**A search over the strain along [010] under uniaxial stress for a target uniaxial stress of Nb2IrRuO8 (Cmmm)**

For Nb2IrRuO8 (Cmmm), I determine with SevenNet-0 calculations in SevenNet the strain along [010] under uniaxial stress at which the uniaxial stress comes to -3.94 GPa within 0.90 GPa. Only the settings -3, -1.5, +1.5 and +3 % could be computed, so the answer has to be chosen from among them.

My first run, at +1.5 %, gives 4.10 GPa. At this point my result was too high. It is known that more stretching needs more tensile stress, so the next setting I chose was -3 %, and it yielded -9.29 GPa. Following a straight line through the last two runs, the target should lie near -1.2 %. The nearest available setting, -1.5 %, gives -4.39 GPa. This is close enough to -3.94 GPa to meet the tolerance, and I stopped there.